## Matching a maximum zone-centre phonon frequency without LO shift within crystals of space group P6/mmm

This search goes through 11 crystals of space group P6/mmm until one reaches a maximum zone-centre phonon frequency without LO shift of 976.6 cm⁻¹ within 20.0 cm⁻¹. Calculations use PBE in CP2K, one candidate at a time.

The table lists the mean nearest-neighbour distance of each candidate, taken from earlier calculations.

| candidate | mean nearest-neighbour distance (Å) |
|---|---|
| LaGa2 | 2.79 |
| Hg2Bi | 3.19 |
| LaFe3Si2 | 2.52 |
| Cs2Cd3As2Se | 3.15 |
| Ta | 2.73 |
| Mo | 2.56 |
| Ti | 2.71 |
| In2Bi | 3.27 |
| Li2Pd | 2.54 |
| AlB2 | 1.95 |
| HfP2 | 2.55 |

Earlier results for crystals of space group P6/mmm show that those with a larger mean nearest-neighbour distance mostly have a lower maximum zone-centre phonon frequency without LO shift. This guides the choice of the next candidate.

1. First, In2Bi is calculated, giving a maximum zone-centre phonon frequency without LO shift of 80.1 cm⁻¹.
2. That is too low, so a crystal with a smaller mean nearest-neighbour distance comes next: AlB2, with a mean nearest-neighbour distance of 1.95 Å. It gives 976.3 cm⁻¹.

It is the crystal that was looked for, found after two runs.